The surface energy of 14 films with (11-20) faces is calculated one candidate at a time, with r2SCAN in the unnamed code, until one reaches 0.28 J/m² within 0.07 J/m².

For each candidate, the mean nearest-neighbour distance from earlier calculations is:

```json
[
  {"candidate": "GaInAsN(11-20)", "crystal structure": "R3m", "film": "3.8 Å", "mean nearest-neighbour distance (Å)": 2.0381},
  {"candidate": "ZnSiO3(11-20)", "crystal structure": "R-3", "film": "7.1 Å", "mean nearest-neighbour distance (Å)": 1.7534},
  {"candidate": "Zn2Cd3Se2S3(11-20)", "crystal structure": "R3m", "film": "6.1 Å", "mean nearest-neighbour distance (Å)": 2.4031},
  {"candidate": "Mg2Zn2SeS3(11-20)", "crystal structure": "P3m1", "film": "3.9 Å", "mean nearest-neighbour distance (Å)": 2.3048},
  {"candidate": "BaMg2As2(11-20)", "crystal structure": "P-3m1", "film": "11.2 Å", "mean nearest-neighbour distance (Å)": 2.7704},
  {"candidate": "ZnMoN2(11-20)", "crystal structure": "P6_3/mmc", "film": "4.3 Å", "mean nearest-neighbour distance (Å)": 1.8835},
  {"candidate": "BaSrO2(11-20)", "crystal structure": "R-3m", "film": "7.6 Å", "mean nearest-neighbour distance (Å)": 2.4045},
  {"candidate": "Al3Ni2(11-20)", "crystal structure": "P-3m1", "film": "8.0 Å", "mean nearest-neighbour distance (Å)": 2.3975},
  {"candidate": "Ga2BiSb(11-20)", "crystal structure": "R3m", "film": "6.7 Å", "mean nearest-neighbour distance (Å)": 2.6777},
  {"candidate": "Cd3SeS2(11-20)", "crystal structure": "P-3m1", "film": "3.9 Å", "mean nearest-neighbour distance (Å)": 2.5104},
  {"candidate": "Zn5Te3S2(11-20)", "crystal structure": "R3m", "film": "8.2 Å", "mean nearest-neighbour distance (Å)": 2.4116},
  {"candidate": "MgZn4Te5(11-20)", "crystal structure": "R3m", "film": "6.5 Å", "mean nearest-neighbour distance (Å)": 2.6148},
  {"candidate": "ZnSnSbAs(11-20)", "crystal structure": "R3m", "film": "10.6 Å", "mean nearest-neighbour distance (Å)": 2.5608},
  {"candidate": "CdHg2Te2Se(11-20)", "crystal structure": "P3m1", "film": "4.6 Å", "mean nearest-neighbour distance (Å)": 2.6791}
]
```

For films with (11-20) faces, earlier results link a larger mean nearest-neighbour distance to a lower surface energy in most cases. The choice follows this rule.

The search starts with GaInAsN(11-20), which gives 0.58 J/m².

This is too high, so the next candidate has a larger mean nearest-neighbour distance: Mg2Zn2SeS3(11-20), with 2.3048 Å. It gives 0.46 J/m².

Drawing a straight line through the two most recent results points to a mean nearest-neighbour distance of roughly 2.7049 Å. Among the candidates left, CdHg2Te2Se(11-20) lies closest, at 2.6791 Å, and its calculation returned 0.16 J/m².

Following a linear estimate, the target should lie at a mean nearest-neighbour distance of about 2.5294 Å. No remaining crystal is closer to this than Cd3SeS2(11-20), at 2.5104 Å. Its result is 0.49 J/m².

The last two results, joined by a straight line, suggest a mean nearest-neighbour distance of about 2.6178 Å. The nearest candidate still available is MgZn4Te5(11-20) at 2.6148 Å. It gives 0.34 J/m².

The result is within the tolerance. This crystal is the one sought, found after five runs.